# Finding a target volume per atom among crystals of space group P6/mmm

Which of 13 crystals of space group P6/mmm has a volume per atom of 14.795 Å³, within 0.400 Å³? The volume per atom is calculated for one candidate at a time with PET-OMAD-S in UPET 0.3.1. For all candidates, the mean atomic mass is known in advance. It is listed here.

| candidate | mean atomic mass (u) |
|---|---|
| LaRu3Ge2 | 97.90 |
| LiC6 | 11.29 |
| NbMoB4 | 38.68 |
| NaSb3O9 | 40.94 |
| YZn5 | 69.30 |
| ScH2Cl | 20.61 |
| SrGa2Au3 | 136.33 |
| BaGa5 | 80.99 |
| Mg2AlB6 | 15.61 |
| LuH2Cl | 53.11 |
| TiCo6Ge6 | 64.40 |
| Ta | 180.95 |
| HfB2 | 66.70 |

Among crystals of space group P6/mmm, those with a higher mean atomic mass mostly have a larger volume per atom. The search uses this as a guide.

1. Starting with ScH2Cl gives 13.058 Å³.
2. Too low. NaSb3O9 is chosen next for its higher mean atomic mass of 40.94 u. The result is 14.433 Å³.

This crystal is the match. The search took two runs.